BaSe (rock salt): adjusting pressure to reach a set band gap

At what pressure does BaSe (rock salt) have a band gap of 2.656 eV, within 0.005 eV? HSE06@PBE runs in GPAW are used to find out. All crystals were relaxed with PBEsol first. At 0, 0.5, 1 and 2 GPa a run is possible, and at no other setting.

The first run, at 0 GPa, gives 2.705 eV. Already at an end of the range, the first run gave a value that is too high. That leaves settings on one side only. Next is 0.5 GPa, which gives 2.681 eV. By a linear estimate, the target lies near 1.02 GPa. The next run uses the nearest setting, 1 GPa, and returns 2.658 eV. That is within the tolerance of the target, so the search ends.